### Screening crystals that contain hafnium for a specified band gap

Among 11 crystals that contain hafnium, one is sought whose band gap lies within 0.2 eV of 4.8 eV. Each candidate is calculated in turn with rSCAN in GPAW 26.7.0. The structures used here come from an earlier relaxation carried out with PBE.

Already available for all candidates is the mean atomic mass, tabulated below.

```
candidate   structure  mean atomic mass (u)
HfSiC2           P3m1                 57.65
Zr2HfWS8         C2/m                 66.77
HfNbSi2Ge2         C2                 78.80
ZrHfO4         P4/mmm                 55.62
Y2HfTiO7           Cm                 46.92
Hf3GeO8          Cmmm                 61.34
HfNiSi2        Pmn2_1                 73.34
KScHfSnO6          Pm                 47.72
HfGe        NiAs type                125.56
ZrHf3O8         P-43m                 62.89
Hf5NbC3N3        P3m1                 88.62
```

For crystals that contain hafnium, previous results show that the band gap is mostly smaller where the mean atomic mass is higher. The next candidate is chosen with this in mind. KScHfSnO6 is calculated first, giving a band gap of 3.1 eV. Too low. Moving to a lower mean atomic mass, the search takes Y2HfTiO7, whose mean atomic mass is 46.92 u, and obtains 4.7 eV. This is the crystal that was sought, and the search ends.